For AuPd3Sn2 (P-3m1), we need the strain along [1-100] under uniaxial stress at which its uniaxial stress comes to -1.8 GPa within 0.2 GPa. We find it with PBEsol runs in GPAW 26.7.0. Any run has to use one of -2, -1, +1 and +2 %.

First, at +2 %: 1.3 GPa.

The value so far is too high. Since more stretching needs more tensile stress, the next run uses +1 %, which gives 0.8 GPa.

That moved toward the target without reaching it. Further on, -1 % gives -0.9 GPa.

From a straight line through the two latest results, the target should lie near -2.1 %. The closest setting, -2 %, gives -1.9 GPa.

The target of -1.8 GPa is thus met within the tolerance after four runs.